Among 12 crystals of space group Cm, one is to be found whose transverse speed of sound equals 2.208 km/s within a tolerance of 0.040 km/s. The candidates are calculated one after another, with PET-OMAD-S in UPET. The mean nearest-neighbour distance of each candidate is known from earlier calculations and is listed in the table below.

```
candidate      mean nearest-neighbour distance (Å)
GaIn4BSb6                                   2.6151
AlGaIn2AsP3                                 2.4172
Zn3Cd5Te8                                   2.7014
In7Sb4As3                                   2.7014
WMoAs2P2                                    2.3622
Zn5CdTe3Se3                                 2.5061
Be3Cd5Te8                                   2.5791
Ga2In4As3N3                                 2.2065
GaIn3Te3Se                                  2.9213
Si3Ge5SnPb                                  2.4537
TaNbSbPS2                                   2.4848
Cu2HgSnTeSeS2                               2.3933
```

Among crystals of space group Cm, a larger mean nearest-neighbour distance has mostly been found to go with a lower transverse speed of sound. The choice of candidates is guided accordingly.

The first candidate is Cu2HgSnTeSeS2, and its transverse speed of sound is found to be 1.735 km/s.

The value lies below the target. A candidate with a smaller mean nearest-neighbour distance is therefore needed, and Ga2In4As3N3, with 2.2065 Å, is calculated, giving 2.211 km/s.

Since the target of 2.208 km/s is met within the tolerance, this crystal is taken as the answer.